Searching crystals that contain silicon for a given volume per atom

Calculations with r2SCAN in the unnamed plane-wave code, done one candidate at a time, were used to find which of 8 crystals that contain silicon has a volume per atom of 30.84 Å³, within 0.50 Å³.

Known beforehand for each candidate is its mean atomic mass:

| candidate | structure | mean atomic mass (u) |
|---|---|---|
| SiO2 | I4_1/amd | 20 |
| CoSi2 | fluorite | 38 |
| SiO2 | P3_221 | 20 |
| HfSi2 | Cmcm | 78 |
| SiSe2 | Ibam | 62 |
| SiSn2 | fluorite | 89 |
| Si2B | Pn-3m | 22 |
| CaSi2 | P-3m1 | 32 |

In crystals that contain silicon, the mean atomic mass and volume per atom have mostly moved together in earlier results: a higher mean atomic mass, a larger volume per atom. That is used to pick the next candidate. Starting with CaSi2, the volume per atom comes out as 21.43 Å³. That is below target. Next is SiSe2, with a higher mean atomic mass of 62 u. Result: 30.56 Å³. That is close enough to 30.84 Å³ to be within the tolerance, so this crystal is the one sought.